The task is to pick, from 11 films with (10-10) faces, one with an electron affinity of 3.29 eV, allowing 0.09 eV either way. The electron affinity of each candidate is calculated with PBEsol in GPAW 26.7.0, one at a time. Keep in mind that a different method, r2SCAN, was used to relax the crystal structures before these calculations were done. Earlier calculations already give the band gap of each candidate, as listed in the following table.

| candidate | crystal structure | film | band gap (eV) |
|---|---|---|---|
| SiC(10-10) | P6_3mc | 10.7 Å, H-capped | 2.531 |
| Cd3TeSe2(10-10) | P6_3mc | 11.4 Å | 0.915 |
| HgSe(10-10) | P3_121 | 9.8 Å | 1.235 |
| BN(10-10) | wurtzite | 8.8 Å | 3.692 |
| ZnSe(10-10) | wurtzite | 3.5 Å | 2.506 |
| KAlMo2O8(10-10) | P-3m1 | 4.9 Å | 0.404 |
| MgCd5SeS5(10-10) | P31m | 18.6 Å | 1.550 |
| ZnO(10-10) | wurtzite | 8.5 Å | 0.992 |
| KBiS2(10-10) | R-3m | 7.2 Å | 0.163 |
| CsCdBr3(10-10) | P6_3/mmc | 6.6 Å | 3.185 |
| ZnHgS2(10-10) | P6_3mc | 10.2 Å | 0.731 |

A useful guide here comes from earlier results for films with (10-10) faces. In these, a larger band gap is mostly found together with a smaller electron affinity, and we chose candidates accordingly.

We start with SiC(10-10). Its electron affinity is 2.32 eV. The result is below the target. Following the rule of thumb, we turn to a smaller band gap and try MgCd5SeS5(10-10) (1.550 eV), which gives 4.57 eV. A linear estimate from the last two results points to a band gap of roughly 2.108 eV. Among the crystals not yet calculated, ZnSe(10-10) is nearest at 2.506 eV, and we obtain 3.23 eV. With this result the crystal meets the requirement, and the search stops.